NbW2MoS8 (P3m1): control of the density by variation of the pressure

The pressure at which the density of NbW2MoS8 (P3m1) reaches 6.833 g/cm³, within 0.020 g/cm³, is determined from calculations with GFN1-xTB in tblite. Runs are possible at 0, 1, 2 and 4 GPa only, and no other settings were considered.

A first run at 0 GPa gives 6.619 g/cm³. The last value was found to be too low. This points to the side of 2 GPa, because pressure raises the density, and a value of 6.837 g/cm³ was obtained with that setting. This is within the tolerance of the target, 6.833 g/cm³, and the search was ended after two runs. Interpolating between the results, a value of exactly 6.833 g/cm³ corresponds to a setting of approximately 1.96 GPa.